## Finding the strain along [1-100] under uniaxial stress that sets the density of Ni (hcp)

At which strain along [1-100] under uniaxial stress does the density of Ni (hcp) reach 9.43 g/cm³, within 0.01 g/cm³? Calculations with PBEsol in VASP answer this. Only the values -1.6, -0.8, 0, +0.8 and +1.6 % can be sampled in the calculations.

We start at 0 %. The result is 9.37 g/cm³. The value is too low at this point. We moved to -0.8 %, since stretching a crystal usually lowers its density. The new value is 9.40 g/cm³. The last two runs, joined by a straight line, point to about -1.60 %. At -1.6 %, the nearest available setting, the result is 9.43 g/cm³. This meets the target of 9.43 g/cm³ within the tolerance. The search ends.